Finding the strain along [0001] under uniaxial stress that gives ZnCdSn2O6 (R3) a chosen volume per atom

Runs with PBEsol in GPAW are used to find the strain along [0001] under uniaxial stress that brings the volume per atom of ZnCdSn2O6 (R3) to 12.192 Å³, within 0.008 Å³. The choice is limited to 0, +0.75, +1.5 and +2.25 %, since runs are possible only there.

The search starts at 0 %, which gives 12.095 Å³. So far the result is too low, and stretching a crystal usually gives it more volume. The search therefore continues with +1.5 %, giving 12.197 Å³.

That lies close enough to the target of 12.192 Å³, and the search stops here. Interpolating between the runs gives about +1.426 % for exactly 12.192 Å³.